### The search for a specified maximum zone-centre phonon frequency without LO shift among crystals of space group Pmm2

Which of 12 crystals of space group Pmm2 has a maximum zone-centre phonon frequency without LO shift of 439.55 cm⁻¹, to within 9.00 cm⁻¹? To answer this, the maximum zone-centre phonon frequency without LO shift is calculated for one candidate at a time, with PET-MAD-S 1.6 in UPET.

Earlier calculations give the bulk modulus for every candidate, as set out in the following table.

```
candidate    bulk modulus (GPa)
GaIn3Sb2As2               49.80
NaLaAl2Ge2                54.07
TaNb3Sb4                 115.96
GaIn2AuP4                 74.73
ZrHf3CN3                 218.38
TaWMo2P4                 199.07
Mg5Cd3                    45.98
CdAg5Sn2                  74.27
Mg2Cd4Te5Se               38.29
Ti2V2Si3Ge               129.89
BaCaCd2Si2                44.69
W3MoSi7Ge                194.93
```

Earlier results for crystals of space group Pmm2 show that those with a higher bulk modulus mostly have a higher maximum zone-centre phonon frequency without LO shift. This guides the choice of the next candidate. For the first candidate, CdAg5Sn2, the maximum zone-centre phonon frequency without LO shift comes out at 151.39 cm⁻¹. As the result lies below the target, the next choice is ZrHf3CN3, with a higher bulk modulus of 218.38 GPa. It gives 586.03 cm⁻¹. The result is above the target. We therefore move to a lower bulk modulus and take Ti2V2Si3Ge (129.89 GPa), which gives 432.17 cm⁻¹. This crystal meets the requirement, and the search is complete.